Locating a crystal with a chosen heat capacity at 300 K among crystals of three elements

Among 11 crystals of three elements, we seek one whose heat capacity at 300 K equals 24.9 J/(K·mol of atoms) within 0.1 J/(K·mol of atoms). The heat capacity at 300 K is computed with PBEsol in VASP, for a single candidate per run. We begin from values obtained in earlier calculations. The volume per atom of each candidate is shown below.

| candidate | structure | volume per atom (Å³) |
|---|---|---|
| AlNiCu2 | F-43m | 11.60 |
| CsRb2Cl3 | P-3m1 | 31.01 |
| CdPb3S4 | R-3m | 24.10 |
| Cs3RbBr4 | Pm-3m | 45.26 |
| TlBiS2 | R-3m | 26.14 |
| TiNb2B6 | R-3m | 8.86 |
| MgSiSe3 | R-3 | 21.00 |
| Al4NiRh3 | Im-3m | 12.88 |
| AlIn2Sb3 | P3m1 | 32.78 |
| Ca3SbN | Pm-3m | 22.27 |
| GaAgTe2 | I-42d | 29.82 |

Among crystals of three elements, a larger volume per atom mostly goes with a higher heat capacity at 300 K, as earlier results show. We use this to choose which candidate to calculate. For Al4NiRh3, the first candidate, the heat capacity at 300 K is 23.0 J/(K·mol of atoms). That is too low, so a crystal with a larger volume per atom is next: MgSiSe3, with a volume per atom of 21.00 Å³. It gives 23.3 J/(K·mol of atoms). The result is below the target. We therefore choose a candidate with a larger volume per atom, namely TlBiS2 (26.14 Å³), and obtain 24.8 J/(K·mol of atoms). This value matches the target of 24.9 J/(K·mol of atoms), so the crystal is the one sought, and we stop here.